The aim is to find the pressure at which Ag (fcc) has a change in volume per atom of -1.55 % (tolerance 0.20 %). Calculations were run with PET-MAD-S 1.6 in UPET 0.3.1. The available settings are limited to 1.5, 3, 4.5 and 6 GPa.

The first run, at 6 GPa, gives -6.07 %.

An undershoot at the very first run, which used the outermost setting, leaves a single direction open. Moving one step in that direction, to 3 GPa, gives -3.20 %.

A straight line through the last two runs reaches the target at about 1.3 GPa. The nearest available setting is 1.5 GPa, which gives -1.68 %.

With -1.68 % at 1.5 GPa, the condition is satisfied and the search ends after three runs.

Each run mentioned above appears in the table that follows, listed in the order in which it was carried out.

| pressure (GPa) | change in volume (%) |
|---|---|
| 6 | -6.07 |
| 3 | -3.20 |
| 1.5 | -1.68 |